Finding a crystal with a set electronic permittivity among crystals that contain barium

This section searches 11 crystals that contain barium for an electronic permittivity of 7.501, within 0.100. Each candidate is calculated in turn with PBEsol in VASP 6.6.1.

The table shows the band gap for each candidate. These values were obtained in earlier calculations.

| candidate | band gap (eV) |
|---|---|
| BaTiPbO4 (I4mm) | 1.564 |
| KBa2BrO6 (Fm-3m) | 1.563 |
| Ba2CdSe2F2 (P-4m2) | 1.892 |
| Ba2SiO4 (I4/mmm) | 2.934 |
| BaCdFeH6 (F-43m) | 1.463 |
| BaNa2SiSe4 (I-42m) | 2.171 |
| BaCuSF (P4/nmm) | 1.504 |
| Ba2HN (P-3m1) | 1.410 |
| Ba2SrTeO6 (R-3) | 3.401 |
| Ba2NbBiO6 (I4/m) | 2.188 |
| BaMo2PbO8 (I-4) | 3.121 |

The choice of candidates is guided by earlier results. For crystals that contain barium, those with a larger band gap mostly have a lower electronic permittivity.

The search starts with Ba2NbBiO6. The result is 6.048. Too low a value calls for a smaller band gap. The next candidate is Ba2HN, at 1.410 eV. The result is 7.832. A linear estimate from the last two results gives a band gap of about 1.554 eV. The closest remaining candidate is KBa2BrO6, with 1.563 eV. Its result is 3.897. The last two results define a straight line. It reaches the target at a band gap of about 1.423 eV. BaCdFeH6 is nearest among those left, at 1.463 eV, and it gives 7.486. This value is close enough to the target. No further crystal is checked.